It is to be determined at which biaxial strain in the (0001) plane a basal-plane product of resistivity and mean free path of 12.803 ×10⁻¹⁶ Ω m² ± 0.070 ×10⁻¹⁶ Ω m² is obtained for Ti (hcp). PBE calculations are run in VASP 6.6.1 for this. Runs can be performed at the following settings only: -2.4, -1.6, -0.8 and 0 %.

First, 0 % is tried. This gives 12.652 ×10⁻¹⁶ Ω m². Too low a value was returned by the first run, made at an extreme setting. This left settings on a single side, of which −1.6 % was taken next. It gave 13.327 ×10⁻¹⁶ Ω m². With the target between the values at −1.6 % and 0 %, −0.8 % is chosen. This yields 13.021 ×10⁻¹⁶ Ω m². Since no setting lies between −0.8 % and 0 %, and neither of their results is within the tolerance of the target, the search stops here. The target of 12.803 ×10⁻¹⁶ Ω m² is bracketed by the two results. The closest result is 12.652 ×10⁻¹⁶ Ω m², at 0 %, and a straight-line estimate gives about −0.33 % for 12.803 ×10⁻¹⁶ Ω m².